Among 12 crystals that contain nitrogen I want to find one with a minimum direct gap of 2.80 eV, within 0.10 eV. The minimum direct gap is computed with PW91 in GPAW for one candidate after another. The geometries used here come from an earlier relaxation with PBE, which is a different method.

I already know the mean atomic mass of all candidates. Here it is:

```
candidate         mean atomic mass (u)
Si3Ge3N8 (Pm)                    29.59
MgCN2 (R-3m)                     16.08
Ge3N4 (I-43d)                    39.13
Li4IN (R-3m)                     28.11
Li6Br3N (I4/m)                   29.54
Hf3N4 (I-43d)                    84.50
AlGa4InN6 (P3m1)                 42.06
Si3N4 (P6_3/m)                   20.04
Sc2InN3 (P-3m1)                  41.13
CaCN2 (R-3m)                     20.03
SiGeN2O (Cc)                     28.95
YAl2Ga4InN8 (Cm)                 40.54
```

Among crystals that contain nitrogen, a higher mean atomic mass has mostly gone with a smaller minimum direct gap in earlier results, so I let that steer the search.

My first choice is Ge3N4, with a result of 1.64 eV. Since the value lies below the target, I choose a crystal with a lower mean atomic mass. This is Si3N4 (20.04 u), which gives 4.46 eV. A linear estimate from the last two runs gives a mean atomic mass of about 31.28 u. The closest candidate still available is Si3Ge3N8 (Pm), at 29.59 u, and it comes out at 3.12 eV. I was aiming for 2.80 eV. By the guiding rule and what I have computed, the mean atomic mass of the crystal I am after should lie between 29.59 u and 39.13 u. None of the remaining candidates sits in that interval, so I end the search. The closest was Si3Ge3N8 (Pm), at 3.12 eV.